**How the volume per atom of AuPd (R-3m) responds to biaxial strain in the (0001) plane**

The aim is to find the biaxial strain in the (0001) plane at which the volume per atom of AuPd (R-3m) reaches 15.85 Å³, within 0.01 Å³. Calculations with PET-OMAD-S in UPET answer this. The set of possible settings was limited to -0.5, 0, +0.5 and +1 %.

A first calculation at 0 % returns 15.69 Å³. The value obtained so far is too low. Since stretching a crystal usually gives it more volume, the search moves to +1 %. This run gives 15.84 Å³. The result falls within the tolerance. In total, the search took two runs.